**Finding the biaxial strain in the (001) plane at which KTaO3 (cubic perovskite) attains a chosen volume per atom**

I sought the biaxial strain in the (001) plane at which the volume per atom of KTaO3 (cubic perovskite) reaches 11.902 Å³ within 0.040 Å³, using SCAN calculations in GPAW. Calculations can be carried out only at the following settings: -3.6, -2.4, -1.2 and 0 %.

My first run used 0 % and gave a value of 12.644 Å³. The value obtained so far was too high. Since stretching a crystal usually gives it more volume, I chose −2.4 % as the next setting, which gave 12.153 Å³. A linear estimate from the last two runs places the target near −3.6 %. I therefore ran at −3.6 %, the closest setting available, and obtained 11.915 Å³. This is close enough to 11.902 Å³ to fall within the tolerance, so no further runs were needed.

The table below lists all the runs described above in the order in which I carried them out.

| strain (%) | volume per atom (Å³) |
|---|---|
| 0 | 12.644 |
| −2.4 | 12.153 |
| −3.6 | 11.915 |